We have 10 crystals that contain cadmium. We look for one with a mean nearest-neighbour distance of 2.86 Å, within 0.04 Å. Each candidate is calculated separately with PBEsol, using GPAW. The mean atomic mass is known in advance for each crystal. Here are the values.

| candidate | structure | mean atomic mass (u) |
|---|---|---|
| CdNi3C | Pm-3m | 60.10 |
| Zn2CdGeSn2O8 | C2/m | 48.66 |
| HfCd2SnO6 | P4/m | 61.80 |
| MgCdSi2As2P2 | P-4 | 50.58 |
| CdCuSeS | Pmm2 | 71.75 |
| Cd6SbAs3 | R-3m | 102.10 |
| Cd2Ge2Bi2AsP | C2 | 111.74 |
| Zn2CdHgP2BrCl | Cm | 77.63 |
| Cd5Sn | R32 | 113.46 |
| NbCd3 | Cu3Au type | 107.53 |

Among crystals that contain cadmium, a higher mean atomic mass mostly goes with a larger mean nearest-neighbour distance. This is known from earlier results, and it guides our choice. Start with Cd5Sn. Its mean nearest-neighbour distance is 3.04 Å. The value exceeds the target. Next is Cd6SbAs3, with a lower mean atomic mass, namely 102.10 u. The calculation gives 2.74 Å. A straight line through the last two results puts the target at a mean atomic mass of about 106.64 u. Of the crystals left, NbCd3 comes nearest, with 107.53 u. It gives 2.99 Å. The results so far and the search rule place the wanted mean atomic mass between 102.10 u and 107.53 u. None of the untried candidates has a mean atomic mass in that range. The closest result was that of Cd6SbAs3, at 2.74 Å. The search ends here after three runs.